### Tuning the maximum zone-centre phonon frequency without LO shift of NbN (rock salt) by pressure

The pressure at which NbN (rock salt) has a maximum zone-centre phonon frequency without LO shift of 407.6 cm⁻¹ (tolerance 3.0 cm⁻¹) is determined from a series of r2SCAN calculations with the unnamed plane-wave code. Calculations are available only at 0, 4, 8 and 12 GPa.

Run 1: 0 GPa, result 384.8 cm⁻¹. Run 1 was placed at a boundary setting and returned a value below the target. All remaining candidates lie on one side of it. The next run, at 8 GPa, returned 414.1 cm⁻¹. With the target between the values at 0 GPa and 8 GPa, the next setting is 4 GPa, giving 399.9 cm⁻¹. The search ends without a match. Settings 4 GPa and 8 GPa are neighbours and their results enclose 407.6 cm⁻¹, yet both fall outside the tolerance. Closest: 8 GPa, 414.1 cm⁻¹. Interpolated setting for the target: about 6.2 GPa.

The following table lists all runs, ordered by time of execution.

| pressure (GPa) | max. phonon at Γ, no LO shift (cm⁻¹) |
|---|---|
| 0 | 384.8 |
| 8 | 414.1 |
| 4 | 399.9 |